### Pressure and the lattice parameter c of Na3LiZn2S4 (Imm2)

For Na3LiZn2S4 (Imm2), the aim is a lattice parameter c of 10.728 Å within 0.060 Å, reached by varying the pressure. The runs use LDA in SIESTA 5.4.2. Calculations are available only at the settings 0, 5, 10 and 20 GPa.

The opening run is made at 20 GPa and gives 10.309 Å. It is known that pressure usually shortens the lattice parameters. As the result so far is too low, the search moves to 10 GPa, where the value is 10.714 Å. With the result inside the tolerance, the search is complete after two runs.